Which of 11 crystals that contain oxygen has a mean nearest-neighbour distance of 2.039 Å, within 0.010 Å? The mean nearest-neighbour distance is calculated for one candidate at a time, with PBE in Quantum ESPRESSO.

For all candidates, the mean atomic mass is known in advance:

```
candidate          structure  mean atomic mass (u)
Lu2AlGaO6                 R3                 54.26
CaOsSO2               P4/mmm                 58.87
Ti2NbVO8                Pmmm                 30.63
Na2MgMn3O8              R-3m                 25.94
Li2NbBiO6                R-3                 41.18
MgHfO3      cubic perovskite                 50.16
Zn6B2C3O3               Pmm2                 35.57
CdFeO2                  Pmmm                 50.06
BeAu4O6                 R-3m                 81.17
LaAl2BiO6           P4_2/mcm                 49.78
ZrTi3O8                 Cmmm                 30.23
```

For crystals that contain oxygen, earlier results indicate that a higher mean atomic mass mostly goes with a larger mean nearest-neighbour distance, and the choice of candidates is guided by this.

The first candidate is ZrTi3O8, and its mean nearest-neighbour distance comes out as 1.976 Å. The result falls short of the target. The next candidate therefore has a higher mean atomic mass: Zn6B2C3O3 (35.57 u), which gives 1.759 Å. The calculation for Zn6B2C3O3 does not follow the rule of thumb, since it moved away from the target. The mean atomic mass alone is therefore not decisive, and the search continues. Since the value lies below the target, CaOsSO2 follows, with its higher mean atomic mass of 58.87 u. It yields 2.229 Å. A straight line through the last two results puts the target at a mean atomic mass of about 49.45 u. Of the remaining candidates, LaAl2BiO6 comes nearest (49.78 u), and it gives 2.039 Å. Since this is within the tolerance, this crystal is the one that was looked for.